Using UPET at the PET-OMat-S level, we looked for a crystal among 13 crystals of four elements whose Debye temperature is 270.67 K, within 10.00 K, one calculation at a time.

Known values of the mean atomic mass for the candidates are as follows.

```
candidate    structure  mean atomic mass (u)
AlIn5As3P3          Cm                    77
Ca2CoWO6         Fm-3m                    42
TiTaPb2O6         Pmm2                    74
Al2InAs2N        I-4m2                    55
Al3InCo2Ni2       I4mm                    54
Zn2AuPtGe2         R3m                   111
Cd4TeSe2S         Amm2                    96
In2B2SbP3         Fmm2                    58
AlGa2In3N6          Cm                    50
Co3NiCu8Ag4       P3m1                    73
PdPtTe2S2         P2/m                   103
HfCo6SiGe5        P6mm                    71
Y3Sc2Al2N7         R3m                    36
```

The choice is guided by earlier results for crystals of four elements: in these, a higher mean atomic mass usually comes with a lower Debye temperature. The first candidate is PdPtTe2S2, with a Debye temperature of 205.63 K. Too low. A lower mean atomic mass should help, so Cd4TeSe2S (96 u) comes next, giving 177.02 K. Cd4TeSe2S does not follow the rule of thumb: its result lies further from the target, so the mean atomic mass alone is not enough. We continued. Since the value falls short, we chose AlIn5As3P3, with a lower mean atomic mass of 77 u, and obtained 277.14 K. That identifies the crystal sought, and no further candidates are needed.